Finding the right pressure for a chosen basal-plane Drude plasma energy in Re (hcp)

At which pressure does the basal-plane Drude plasma energy of Re (hcp) reach 7.217 eV, give or take 0.010 eV? Calculations with PBEsol in GPAW 26.7.0 can answer that. The choice is limited to the settings that can actually be calculated, namely 0, 2.5, 5, 7.5 and 10 GPa.

A first calculation at 0 GPa yields 7.112 eV.

The opening run sat at one end of the range of settings, and its value was too low. With only one direction left to explore, we move to 5 GPa, which produces 7.223 eV.

This meets the target of 7.217 eV within the tolerance, so no further runs are needed. In all, the search took two runs.

To hit 7.217 eV exactly, interpolation between the runs points to roughly 4.73 GPa.